**Screening crystals of space group C2/m for a chosen volume per atom**

Let's find a crystal among 12 crystals of space group C2/m whose volume per atom is 30.80 Å³, within 1.00 Å³. We run the unnamed code with PBE+D3(BJ) on one candidate at a time. We don't have to calculate the mean atomic mass. It is already known for all candidates:

| candidate | mean atomic mass (u) |
|---|---|
| NiO2 | 30 |
| AlCl3 | 33 |
| Pb | 207 |
| Na | 23 |
| NaI4 | 106 |
| PbS | 120 |
| HgH4C4N2Cl2 | 27 |
| SiO2 | 20 |
| HgC2S2N2 | 45 |
| Ga2O3 | 37 |
| TiO2 | 27 |
| BN | 12 |

To choose the next candidate, we lean on earlier results for crystals of space group C2/m, which show that those with a higher mean atomic mass mostly have a larger volume per atom. The first candidate is TiO2, which gives 11.38 Å³. This is below the target. The next crystal is PbS, whose mean atomic mass of 120 u is higher. It gives 26.12 Å³. With the value below the target, Pb is tried next for its higher mean atomic mass of 207 u. The result is 30.51 Å³. This is the crystal we were looking for, so the search ends here.